### Finding the strain along [0001] under uniaxial stress that gives LiCoO2 (R-3m) a target volume per atom

The target is a volume per atom of 8.233 Å³ for LiCoO2 (R-3m), with a tolerance of 0.010 Å³. We vary the strain along [0001] under uniaxial stress and compute each setting with SevenNet-0 in SevenNet 0.13.0. We restrict the calculations to the settings 0, +1.5, +3 and +4.5 %, since the setup admits no others.

At 0 %, the first calculation yields 8.162 Å³. The current value is too low. Since stretching a crystal usually gives it more volume, the search moves to +3 %, which gives 8.307 Å³. The last two runs define a line that meets the target at roughly +1.5 %. We take the nearest setting, +1.5 %, and get 8.234 Å³. The value falls within the tolerance. We stop the search.